## Search for the thickness of a hydrogen-capped film with (10-10) faces that gives SiGe3 (P6_3mc) the wanted electron affinity

For SiGe3 (P6_3mc), the thickness of a hydrogen-capped film with (10-10) faces was sought at which the calculated electron affinity equals 3.733 eV within 0.020 eV. All runs used PBEsol in GPAW 26.7.0. Only the settings 3.4, 6.9, 10.3 and 13.7 Å were accessible in the calculations.

Starting at 10.3 Å, the calculation yields 3.686 eV. A second run at 3.4 Å is needed, since the first value lies below the target and says nothing about the direction. It returns 3.239 eV. Reversing direction after the last step, the calculation at 13.7 Å gives 3.743 eV. Since this is within the tolerance, no further runs are needed, and the search is complete after three runs.